We determine, with PBE in VASP, the pressure at which GaN (wurtzite) attains a volume per atom of 11.32 Å³ to within 0.03 Å³. The accessible settings are restricted to 0, 3, 6 and 9 GPa.

Starting at 0 GPa gives 11.77 Å³. The value is too high. Since pressure lowers the volume per atom, the next setting is 3 GPa, which gives 11.57 Å³. A straight line through the last two runs reaches the target at about 6.8 GPa. The nearest available setting, 6 GPa, gives 11.39 Å³. The last step did not go far enough. The next run, at 9 GPa, gives 11.22 Å³. The neighbouring settings 6 GPa and 9 GPa bracket the target of 11.32 Å³, but neither result is within tolerance. The closest is 6 GPa, with 11.39 Å³. Linear interpolation between the two reaches the target at about 7.2 GPa.